We look for the strain along [0001] under uniaxial stress at which CaLa2HfZn4 (R-3m) has a mean nearest-neighbour distance of 2.989 Å (to within 0.002 Å), using PBEsol in VASP. Runs can be performed at -1, 0, +1 and +2 %, but not at any intermediate setting.

A first run at 0 % gives 2.972 Å.

The value we have is too low, and stretching a crystal usually moves its atoms apart. This places the next run at +2 %, which returns 2.988 Å. This matches the target of 2.989 Å within the tolerance, so the search ends.